The task is to find, among 11 sulfur-doped crystals that contain phosphorus, a crystal whose maximum gap near the Fermi level lies within 0.040 eV of 1.540 eV. Candidates are calculated one after the other with PBE in VASP.

For each candidate, the distance to the site's neighbours is already known from earlier calculations and is given below.

```
candidate    crystal structure                                                              defect  mean distance to neighbours (Å)
GaAlP2                   P-4m2                                           S-doped, cell of 32 atoms                             2.47
AlGa3P4                   Amm2                                           S-doped, cell of 32 atoms                             2.48
Al3InAs2P2                  Pm  S-doped, +2.4% biaxial strain in the (001) plane, cell of 32 atoms                             2.56
AlP                zinc blende                                           S-doped, cell of 54 atoms                             2.45
B2PN                        Cm                                           S-doped, cell of 24 atoms                             1.94
Al2Ga3As2P3                 Cm                                           S-doped, cell of 30 atoms                             2.47
Ga3InP4                    R3m                                           S-doped, cell of 32 atoms                             2.50
AlGa4As4P                  R3m                                           S-doped, cell of 30 atoms                             2.50
GaInP2                     R3m                                           S-doped, cell of 28 atoms                             2.59
Al4GaAsP4                   Cm                                           S-doped, cell of 30 atoms                             2.45
Al2Ga3P5                   R3m                                           S-doped, cell of 30 atoms                             2.46
```

Since earlier results for sulfur-doped crystals that contain phosphorus show that those with a larger distance to the site's neighbours mostly have a smaller maximum gap near the Fermi level, the distance to the site's neighbours of each candidate offered a guide to where its maximum gap near the Fermi level would lie.

1. For the first candidate, S-doped Al3InAs2P2, the calculated maximum gap near the Fermi level is 0.958 eV.
2. The result lies below the target. The next candidate therefore has a smaller distance to the site's neighbours: S-doped AlP, at 2.45 Å, which gives 1.623 eV.
3. The last two results, joined by a straight line, point to a distance to the site's neighbours of about 2.46 Å. Running S-doped Al2Ga3P5 (2.46 Å), the nearest remaining, gives 1.545 eV.

With this, the search has found the crystal it was looking for after three runs.